Among 10 crystals of two elements, we are looking for one whose elastic constant C12 is 35.76 GPa, to within 4.00 GPa. Each candidate is calculated in turn with PBE+D3(BJ) in GPAW. Earlier calculations provide the mean nearest-neighbour distance of every candidate, as listed here.

```
candidate           mean nearest-neighbour distance (Å)
CuBr2 (P4/mmm)                                    2.406
HgSe (P3_221)                                     2.571
InS (rock salt)                                   2.803
KBr (rock salt)                                   3.275
GaN (zinc blende)                                 1.980
SnS2 (Fd-3m)                                      2.577
MgI2 (R-3m)                                       2.912
MgTe (zinc blende)                                2.774
Bi2S3 (R-3m)                                      2.777
ZnO (wurtzite)                                    1.985
```

We can use what earlier results tell us about crystals of two elements. In these, the ones with a larger mean nearest-neighbour distance mostly have a lower elastic constant C12, and this steers the search.

First up is SnS2. Its elastic constant C12 is 29.88 GPa.

That is too low, so next we take a crystal with a smaller mean nearest-neighbour distance: HgSe, whose mean nearest-neighbour distance is 2.571 Å. It gives 15.98 GPa.

The result for HgSe moved away from the target, against the rule of thumb, so mean nearest-neighbour distance is not all that matters. The search goes on. We are too low, which points to a crystal with a smaller mean nearest-neighbour distance. With 2.406 Å, CuBr2 fits, and it gives 38.86 GPa.

This crystal matches the target of 35.76 GPa, so the search ends after three runs.